Calculations with PET-MAD-S 1.6 in UPET seek the pressure at which the mean nearest-neighbour distance of K3InCl6 (Fm-3m) equals 2.7691 Å, within 0.0050 Å. Calculations are available only at 0, 1.5, 3 and 4.5 GPa.

The first run is made at 4.5 GPa. The result is 2.7113 Å. The last result was too low. In general, pressure usually brings the atoms closer together. This led to 1.5 GPa as the next setting, with a result of 2.7706 Å. This is close enough to the target. The search took two runs in all.